# The maximum zone-centre phonon frequency without LO shift of Mg2Si (antifluorite) as a function of biaxial strain in the (110) plane

This section reports on a search for the biaxial strain in the (110) plane at which Mg2Si (antifluorite) attains a maximum zone-centre phonon frequency without LO shift of 281.88 cm⁻¹, with a tolerance of 0.10 cm⁻¹. All runs use PBEsol in VASP. Only the settings -1, -0.5, 0, +0.5 and +1 % are open to calculation in the present work.

The initial run was made at -1 % and produced 297.47 cm⁻¹. The first run used the setting at one end of the range, and its value came out too high. That leaves only the settings on one side, so -0.5 % is tried next. It gives 289.78 cm⁻¹. A straight line through the last two runs reaches the target at about +0.01 %. The nearest available setting is 0 %, which gave 281.90 cm⁻¹. The tolerance is met, and the search is accordingly closed.